The strain along [110] under uniaxial stress is varied until the mean nearest-neighbour distance of GaCuS2 (I-42d), calculated with PET-OMat-S in UPET 0.3.1, lies within 0.001 Å of 2.308 Å. The choice is limited to -3, -2, -1 and 0 %, since runs are possible only there.

The search starts at 0 %, which gives 2.313 Å. -2 % comes next and gives 2.303 Å. It was chosen because the value so far is too high and stretching a crystal usually moves its atoms apart. A straight line through the last two runs reaches the target at about -1.0 %. The nearest available setting, -1 %, gives 2.308 Å. The result is within the tolerance, and no further run is needed.